## Tuning the maximum zone-centre phonon frequency without LO shift of TaN (WC type) by biaxial strain in the (0001) plane

This section asks which biaxial strain in the (0001) plane gives TaN (WC type) a maximum zone-centre phonon frequency without LO shift of 524.94 cm⁻¹, within 0.90 cm⁻¹, and answers it with PBE calculations in CP2K 2026.2. Calculations can be done at -0.5, 0, +0.5 and +1 % and at no other setting.

The first value, obtained at 0 %, is 531.31 cm⁻¹. With the value too high and the direction unknown after one run, the next run is at +0.5 %. It yields 525.18 cm⁻¹. This is within the tolerance, and the search ends.